This experiment determines, with LDA in GPAW, the strain along a shortest lattice vector under uniaxial stress at which Ge2TeSe (single layer) has an ionisation energy within 0.010 eV of 4.640 eV. No relaxation was performed at this stage. The structures had already been relaxed with PBE. Calculations can be carried out at the following settings only: -1, 0, +1 and +2 %.

Starting at +2 %, the calculation yields 4.820 eV. The first run used an end setting of the range and its result was too high, so only settings on one side remain. The next is +1 %, which gives 4.749 eV. Estimate (straight line through the last two runs): about -0.5 %. Next run at -1 %, nearest available. Result: 4.608 eV. Bracket: -1 % to +1 %. Next run at 0 %, within the bracket: 4.676 eV. At this point the search stops without success. The results for the adjacent settings -1 % and 0 % lie on either side of the target of 4.640 eV, but neither is within the tolerance. Setting -1 % is the closer, with 4.608 eV. Drawing a straight line between the two results gives about -0.5 % for the target.